## CdPbI4 (P3m1): density against biaxial strain in the (0001) plane

Goal: the biaxial strain in the (0001) plane where CdPbI4 (P3m1)'s density comes to 6.221 g/cm³, within 0.020 g/cm³. Calculations are done with LDA in CP2K. Runs are possible only at 0, +1.2, +2.4 and +3.6 %.

We begin at 0 % and get 6.270 g/cm³.

So far the value is too high. Since stretching a crystal usually lowers its density, we move to +1.2 %. The result is 6.192 g/cm³. The target 6.221 g/cm³ lies between the results for 0 % and +1.2 %. Neither result is within the tolerance. The closest is +1.2 %, with 6.192 g/cm³. A straight line between the two results reaches the target at about +0.8 %.